Which of 8 films with (101) faces has an electron affinity of 3.14 eV, within 0.10 eV? The electron affinity is calculated with PBEsol in VASP 6.6.1, one candidate at a time. The band gap of the candidates, taken from earlier calculations, is listed below.

| candidate | crystal structure | film | band gap (eV) |
|---|---|---|---|
| RbK2In3Te6(101) | – | 8 Å, K at the surface | 1.36 |
| In2CdSe4(101) | I-42m | 10.4 Å | 1.02 |
| Na4SeS(101) | P4/mmm | 7.7 Å | 2.21 |
| Pt3S2O(101) | – | 9 Å, O at the surface | 0.27 |
| ZnGa2TeS3(101) | – | 9 Å, Te at the surface | 1.52 |
| LiMgN(101) | – | 12 Å, Li at the surface | 1.27 |
| PtS(101) | P4_2/mmc | 12.1 Å | 0.44 |
| ZnIn2Se4(101) | I-42m | 5.1 Å | 1.39 |

Among films with (101) faces, a larger band gap mostly goes with lower values of electron affinity, according to earlier results. The search uses this.

The search starts with Na4SeS(101): 1.81 eV.

Too low. Moving to a smaller band gap, the next candidate is ZnIn2Se4(101) (1.39 eV), which yields 4.81 eV.

The value is too high, so ZnGa2TeS3(101) is tried next for its larger band gap of 1.52 eV. It gives 3.92 eV.

After three runs, the search ends without a match. The band gap sought lies between 1.52 eV and 2.21 eV, and none of the remaining candidates has a value there. The nearest was ZnGa2TeS3(101)'s, at 3.92 eV.